**Target mean nearest-neighbour distance of Sn2Se3S (P3m1) by varying the pressure**

Using GPAW 26.7.0 and PBE+D3(BJ), we sought the pressure at which the mean nearest-neighbour distance of Sn2Se3S (P3m1) comes to 2.643 Å, with a tolerance of 0.002 Å. The calculations are limited to 0, 1.5, 3, 4.5 and 6 GPa.

The first run, at 0 GPa, gives 2.683 Å.
So far the result is too high, and pressure usually brings the atoms closer together. The search therefore moves to 3 GPa, with 2.662 Å.
A straight line through the last two runs reaches the target near 5.7 GPa. The nearest available setting, 6 GPa, gives 2.644 Å.
That matches 2.643 Å within tolerance, so the search stops here, after three runs.